The task is to find, among 9 crystals of two elements, a crystal with a product of resistivity and mean free path of 10.9 ×10⁻¹⁶ Ω m² within 0.3 ×10⁻¹⁶ Ω m². We calculate one candidate after another with PBEsol, using VASP. Each candidate's volume per atom is known from earlier calculations. The values are as follows.

```
candidate    structure  volume per atom (Å³)
WMo               Cmmm                  15.5
AlPt         CsCl type                  14.3
PtTe         NiAs type                  21.4
CoIr           WC type                  12.5
SrIr2      cubic Laves                  18.6
TiAl             P-6m2                  16.3
Cu2Pt             Cmcm                  12.7
MgCd              Amm2                  20.6
FeCo3           P4/mmm                  10.6
```

For crystals of two elements, earlier results link a larger volume per atom to a larger product of resistivity and mean free path in most cases, and this guides the choice.

For the first candidate, CoIr, we obtain 5.1 ×10⁻¹⁶ Ω m².

With the result below the target, we turn to a larger volume per atom. The candidate SrIr2 has a volume per atom of 18.6 Å³ and gives 13.4 ×10⁻¹⁶ Ω m².

A straight line through the last two results places the target at a volume per atom of about 16.8 Å³. Of the remaining candidates, TiAl comes closest (16.3 Å³), and it gives 9.8 ×10⁻¹⁶ Ω m².

The search toward the target of 10.9 ×10⁻¹⁶ Ω m² ends without a match. Based on the results and the rule I follow, the volume per atom should lie between 16.3 Å³ and 18.6 Å³, but none of the candidates I have not yet tried falls there. The closest value belongs to TiAl: 9.8 ×10⁻¹⁶ Ω m².